## Finding a crystal with a wanted density of states near the Fermi level among crystals of space group P6/mmm

We want to find, among 10 crystals of space group P6/mmm, one with a density of states near the Fermi level of 0.280 states/eV per atom give or take 0.020 states/eV per atom. Each candidate is calculated in turn using SIESTA 5.4.2 with PBE. Here is the mean nearest-neighbour distance for each candidate, as found in earlier calculations.

```
candidate  mean nearest-neighbour distance (Å)
SrGa2                                    2.849
AgSn2                                    3.073
LaRu3Sn2                                 2.806
MgB2                                     2.028
LaAl3Pd2                                 2.762
BaLi5                                    3.153
ScC2                                     1.902
HfC2                                     2.071
NbSi2                                    2.584
LaAg3Si2                                 2.784
```

The search draws on a trend seen in earlier results for crystals of space group P6/mmm: a larger mean nearest-neighbour distance mostly comes with a higher density of states near the Fermi level.

We start with NbSi2, which gives 0.510 states/eV per atom. The result is above the target. Next is HfC2, whose mean nearest-neighbour distance is smaller at 2.071 Å, and it comes out at 0.271 states/eV per atom. That matches 0.280 states/eV per atom within the tolerance, so this crystal is the one, found after two runs.